# Mean nearest-neighbour distance of TiPbBi2O6 (R3) as a function of biaxial strain in the (0001) plane

Target: a mean nearest-neighbour distance of 2.104 Å for TiPbBi2O6 (R3), within 0.001 Å. Variable: biaxial strain in the (0001) plane. Method: MACE-MPA-0+D3(BJ) in MACE. The set of possible settings is fixed. It consists of -1, 0, +1 and +2 %.

The first run is at 0 %. It gives 2.108 Å.

Because stretching a crystal usually moves its atoms apart and the current value is too high, the next setting to try is -1 %. This yields 2.104 Å.

That meets the tolerance, and the search stops after two runs.